# Screening nitrogen interstitials in crystals that contain phosphorus for a chosen defect formation energy

Of 10 nitrogen interstitials in crystals that contain phosphorus, one was sought with a defect formation energy of 1.859 eV, within 0.100 eV. The defect formation energy was calculated candidate by candidate, using PBEsol in VASP 6.6.1. The maximum shift of a host atom of each candidate was already known from earlier calculations:

| candidate | crystal structure | defect | max. shift of a host atom (Å) |
|---|---|---|---|
| Al3InPN3 | Cm | N interstitial, cell of 25 atoms | 0.831 |
| Al4Ga2PN5 | P3m1 | N interstitial, cell of 37 atoms | 0.976 |
| Al3Ga3PN5 | P3m1 | N interstitial, cell of 37 atoms | 0.965 |
| Ga2PN | P3m1 | N interstitial, cell of 37 atoms | 0.711 |
| B2PN | Cm | N interstitial, cell of 37 atoms | 0.476 |
| Al6P5N | P31m | N interstitial, cell of 37 atoms | 0.648 |
| AlIn3PN3 | P3m1 | N interstitial, cell of 33 atoms | 1.072 |
| LiYAgP2 | Pmmm | N interstitial, cell of 31 atoms | 0.521 |
| TaNbP4 | Cm | N interstitial, cell of 37 atoms | 0.194 |
| AlGaPN | P3m1 | N interstitial, cell of 37 atoms | 1.236 |

Earlier results for nitrogen interstitials in crystals that contain phosphorus showed that those with a larger maximum shift of a host atom mostly had a lower defect formation energy. This guided the choice of candidates. A first calculation on the N interstitial in AlIn3PN3 gave a defect formation energy of 0.717 eV. To bring the value up toward the target, a smaller maximum shift of a host atom was tried: the N interstitial in Ga2PN, at 0.711 Å, which gave 1.881 eV. The value fell within the tolerance, so the search ended with this crystal.